The strain along [0001] under uniaxial stress giving Au5Sn (R32) a mean nearest-neighbour distance of 2.9557 Å (within 0.0005 Å) is sought. Each run uses MACE-MPA-0 in MACE. Runs are available only at 0, +0.8, +1.6 and +2.4 %.

Run 1, at +2.4 %: 2.9484 Å. Result of the first run is below the target. That run already sat at the limit of the range, so the search can only move one way. +0.8 % gives 2.9568 Å. Since the target falls between +0.8 % and +2.4 %, the next run is at +1.6 %. It gives 2.9555 Å. That meets the tolerance. No further runs needed. Interpolation between the bracketing runs gives about +1.477 % for 2.9557 Å.